Of 11 crystals of space group Fddd, the one whose formation energy equals -0.290 eV/atom to within 0.030 eV/atom is to be identified. Calculations are done singly, with MACE-MPA-0 using MACE 0.3.16.

The candidates and their mean nearest-neighbour distance, as obtained in earlier calculations, are as follows.

| candidate | mean nearest-neighbour distance (Å) |
|---|---|
| In2Ir | 2.76 |
| Ag2SO4 | 1.74 |
| MnSn2 | 2.80 |
| TiSi2 | 2.54 |
| Ga2Ru | 2.58 |
| NbSi2 | 2.60 |
| NbGe2 | 2.68 |
| TaSi2 | 2.59 |
| NbAl2 | 2.75 |
| Na2SO4 | 1.75 |
| WSi2 | 2.55 |

In earlier work on crystals of space group Fddd, crystals with a larger mean nearest-neighbour distance have mostly shown a higher formation energy. The next candidate is chosen with this in mind.

Starting with In2Ir, the result was -0.173 eV/atom. Too high. Following the rule of thumb, NbGe2 was chosen next for its smaller mean nearest-neighbour distance of 2.68 Å, and it gave -0.384 eV/atom. Drawing a straight line through the previous two results pointed to a mean nearest-neighbour distance of about 2.72 Å. Among those left, NbAl2 (2.75 Å) was closest. Its result was -0.272 eV/atom. The result matches the target of -0.290 eV/atom, so this is the crystal that was looked for. The search took three runs.